We look for the biaxial strain in the (100) plane that brings the volume per atom of ZrSiO4 (I4_1/a) to 9.92 Å³. A deviation of 0.03 Å³ is allowed. The method is rigid-ion Morse, in LAMMPS 22 Jul 2025. We can run the calculation at -2, -1, 0, +1 and +2 % only.

We begin at -2 % and get 9.68 Å³. The value so far is too low. We know that stretching a crystal usually gives it more volume. So the next setting is -1 %. It gives 9.81 Å³. A linear estimate from the last two runs gives about -0.2 %. The closest setting we can use is 0 %. The result is 9.94 Å³. The result is close enough to 9.92 Å³. The search ends after three runs.